The search covers 16 crystals of two elements and looks for a band gap of 3.29 eV ± 0.30 eV. Each candidate gets its own evGW@r2SCAN calculation in VASP. A prior relaxation with HSE06 supplies the structures used here.

The mean atomic mass of every candidate is already known:

| candidate | structure | mean atomic mass (u) |
|---|---|---|
| GeO2 | P4_12_12 | 35 |
| MgS | rock salt | 28 |
| Bi2O3 | P-3m1 | 93 |
| MgTe | wurtzite | 76 |
| Al2O3 | R-3c | 20 |
| GeSe2 | I-42d | 77 |
| ZnS | P6_3mc | 49 |
| SiGe | P-3m1 | 50 |
| Ta2O5 | C2/m | 63 |
| GeS2 | P4_12_12 | 46 |
| GaSb | zinc blende | 96 |
| SnS2 | I-42d | 61 |
| GeSe2 | P4_12_12 | 77 |
| ZnS | zinc blende | 49 |
| GeTe2 | P4_12_12 | 109 |
| SiC | P6_3mc | 20 |

Earlier results for crystals of two elements show a trend: as the mean atomic mass grows, the band gap mostly falls. This trend steers the choice of the next candidate. The search begins with GeO2, whose band gap is 7.59 eV. That is too high, so the next candidate has a higher mean atomic mass: GeSe2 (I-42d), at 77 u. It gives 3.36 eV. This is the crystal sought. The search takes two runs in all.